Wanted is the pressure at which the change in volume per atom of TiNi2Sn (Heusler) comes to -2.204 %, give or take 0.100 %. The answer comes from calculations with PBEsol in VASP. The available settings are limited to 2, 4, 6 and 8 GPa.

The first run is at 6 GPa and gives -3.145 %.

The value is too low. A single run gives no direction, so the next try is at 4 GPa. The result is -2.154 %.

This meets the target of -2.204 %. The search took two runs.

An exact value of -2.204 % would lie at about 4.10 GPa, by interpolation between the runs.